We look for a crystal among 11 crystals that contain magnesium whose effective electron mass is 0.198 mₑ, within 0.010 mₑ. The effective electron mass is calculated with r2SCAN, using GPAW, for one candidate after the other. For each candidate we already have the minimum direct gap from previous calculations:

| candidate | structure | minimum direct gap (eV) |
|---|---|---|
| Mg4As2Se | P-6m2 | 1.17 |
| MgCd5Se3S3 | P3m1 | 1.37 |
| MgPb2TeSe2 | Immm | 1.63 |
| Mg3CdSeS3 | Amm2 | 2.54 |
| RbMgF3 | cubic perovskite | 8.46 |
| Y2MgP2Br2 | R3m | 1.71 |
| MgCdSeS | Pmm2 | 2.16 |
| MgZn8CdSe10 | P3m1 | 1.54 |
| MgAg2C2O6 | R-3 | 2.17 |
| Mg3P2 | P-3m1 | 2.57 |
| Mg4Te2SeS | P3m1 | 2.34 |

In earlier results for crystals that contain magnesium, the minimum direct gap and the effective electron mass mostly rise together, so a larger minimum direct gap points to a larger effective electron mass. This guides the choice. The first candidate is MgAg2C2O6, with an effective electron mass of 0.588 mₑ. That is too high. Moving to a smaller minimum direct gap, we take Mg4As2Se, whose minimum direct gap is 1.17 eV. Its result is 0.164 mₑ. The linear estimate from the last two results is a minimum direct gap of about 1.25 eV. The closest remaining candidate is MgCd5Se3S3, with 1.37 eV, and it yields 0.150 mₑ. For MgCd5Se3S3, the value moved away from the target, contrary to the rule of thumb. This shows that the minimum direct gap does not decide everything, and we continue. Since the result is below the target, we look for a larger minimum direct gap. MgCdSeS, at 2.16 eV, gives 0.199 mₑ. Since this is close enough to 0.198 mₑ, we have found the crystal and stop here after four runs.